To identify, among 13 crystals with the rock-salt structure, a crystal with a lattice parameter a of 5.9557 Å to within 0.0600 Å, SevenNet-l3i5 calculations in SevenNet are carried out for one candidate after another.

The candidates, together with their mean atomic mass, already known, are set out below.

```
candidate,mean atomic mass (u)
LiO,11
AsTe,101
CrTe,90
HgTe,164
LaSb,130
NbP,62
ZrSi,60
LiI,67
CuSe,71
ZnTe,96
CdTe,120
MgS,28
RbI,106
```

Which candidate to try is decided with reference to crystals with the rock-salt structure, for which earlier work shows that a higher mean atomic mass is mostly accompanied by a larger lattice parameter a.

The calculation for NbP, the first candidate, yields 5.0803 Å.

This is too low, so a crystal with a higher mean atomic mass is taken next: RbI, whose mean atomic mass is 106 u. It gives 7.4952 Å.

A straight line through the last two results puts the target at a mean atomic mass of about 78 u. Of the remaining candidates, CuSe comes nearest (71 u), and it gives 5.1265 Å.

A linear estimate places the target at a mean atomic mass of about 83 u, and the remaining candidate nearest to it is CrTe, whose mean atomic mass is 90 u. Its result is 5.7202 Å.

Of the candidates not yet calculated, ZnTe, with a mean atomic mass of 96 u, lies nearest to the linear estimate of 98 u. It gives 5.7714 Å.

Being too low, the result points towards a higher mean atomic mass. The choice falls on AsTe (101 u), which gives 5.9367 Å.

The result agrees with the target of 5.9557 Å to within the tolerance, so this crystal is the one required.